To locate the thickness of a film with (11-20) faces giving a density of states near the Fermi level of 1.440 states/eV per atom (within 0.002 states/eV per atom) for CoRh (R-3m), a series of PBE calculations was run in SIESTA. Prior to these calculations, the structures were relaxed with PBEsol. The grid of settings comprised 5.2, 6.5, 7.8 and 9.1 Å only.

The initial setting was 6.5 Å, giving 1.392 states/eV per atom. The value was too low. To establish which way to proceed, a second run was carried out at 7.8 Å, with the result 1.435 states/eV per atom. The value had moved towards the target without reaching it, so the search continued in the same direction at 9.1 Å, giving 1.440 states/eV per atom. The result met the target of 1.440 states/eV per atom within the tolerance, so no further runs were made.